The question was which of 16 sheets that contain bromine reaches an ionisation energy of 5.51 eV within 0.09 eV, and we answered it by calculating one candidate at a time with PBE+D3(BJ) in VASP. Earlier calculations provide the mean nearest-neighbour distance for the candidates, as summarised in the table.

```
candidate                    form  mean nearest-neighbour distance (Å)
GaAgBr4                  2 layers                                2.589
TiBrN                    2 layers                                2.200
Mg4I5Br3             single layer                                2.782
CuTeBr               single layer                                2.507
GdYBr6                   2 layers                                2.801
SbBr3                    4 layers                                2.759
SbBrO                    2 layers                                2.546
ZrBrN        parallel, Br over Zr                                2.391
Re3Te2Se2Br          single layer                                2.570
GaCuBr4              single layer                                2.564
NbAlBr2N2                2 layers                                2.190
LiBiBr4                  2 layers                                2.784
GaSBr                single layer                                2.462
Mg2SnBr6             single layer                                2.717
LiCuBr2                  2 layers                                2.481
Cd3HgBr3Cl5          single layer                                2.700
```

Earlier results for sheets that contain bromine show that those with a larger mean nearest-neighbour distance mostly have a higher ionisation energy, which guides the choice among these candidates. A first calculation for ZrBrN yields an ionisation energy of 6.17 eV. This is too high, so we turned to a crystal with a smaller mean nearest-neighbour distance: TiBrN, whose mean nearest-neighbour distance is 2.200 Å, gives 6.23 eV. With TiBrN the value moved the wrong way, so the mean nearest-neighbour distance is not the only factor at work, and we carried on with the remaining candidates. Since the result is too high, we chose NbAlBr2N2, whose mean nearest-neighbour distance is smaller at 2.190 Å, and obtained 5.46 eV. That is close enough to the target, 5.51 eV, and the search ends with this crystal after three runs.